**Search for a target band gap among crystals of 5 elements**

Target: a band gap of 2.02 eV (tolerance 0.10 eV) among 11 crystals of 5 elements. I run PBE in GPAW on one candidate after another. The structures were relaxed beforehand with PBEsol, not with the method used here. For all candidates the mean atomic mass is known beforehand, as listed here:

\begin{tabular}{lrr}
\hline
candidate & structure & mean atomic mass (u) \\
\hline
CuAu3Pd2Si3Sb & Pm & 107.33 \\
AlGaAg2Te2Se2 & C2 & 90.70 \\
Ga2Sb2Te4SeS & Imm2 & 100.44 \\
Mg4HfSi2SnN8 & P1 & 35.17 \\
Rb2CaSnBrCl5 & Amm2 & 58.69 \\
ZnHgSnSe2S2 & C2 & 86.68 \\
Si4GeSn2PbC4 & Cm & 56.47 \\
ScAlGa4In2Se12 & P1 & 76.41 \\
ZrHf3SiCN2 & Pm & 86.85 \\
NiPd2PtSi2Ge2 & Pm & 83.51 \\
ZrHfTeSeS2 & C2 & 90.07 \\
\hline
\end{tabular}

In earlier results for crystals of 5 elements, mean atomic masses and band gaps mostly move in opposite directions, a higher mean atomic mass with a smaller band gap. That guides which candidate I try. The first crystal I calculate is Ga2Sb2Te4SeS, with a band gap of 0.00 eV. That is below the target. I move to a lower mean atomic mass and take Si4GeSn2PbC4 (56.47 u), which gives 0.00 eV. Since the value is too low, I pick Mg4HfSi2SnN8, whose mean atomic mass is lower at 35.17 u. Result: 2.67 eV. No match found. I made three runs in total. The data so far and the search rule suggest the crystal should have a mean atomic mass from 35.17 u to 56.47 u, but every candidate left untried falls outside that range. The closest was Mg4HfSi2SnN8 (2.67 eV).